The aim of this experiment is to find the pressure at which Au2Bi (cubic Laves) has a lattice parameter a of 7.825 Å, with a tolerance of 0.006 Å. The runs use PBEsol in VASP. Within this protocol, a run can be made at each of 0, 2, 4 and 6 GPa, and at no setting outside this list.

Run 1 is made at 0 GPa. It gives 7.942 Å. The value so far is too high. Since pressure usually shortens the lattice parameters, the next run moves to 2 GPa, which gives 7.902 Å.

A linear estimate from the last two points puts the target near 5.8 GPa, so the run is made at 6 GPa, the closest setting available, and gives 7.828 Å. This value satisfies the tolerance, so the protocol stops at this point.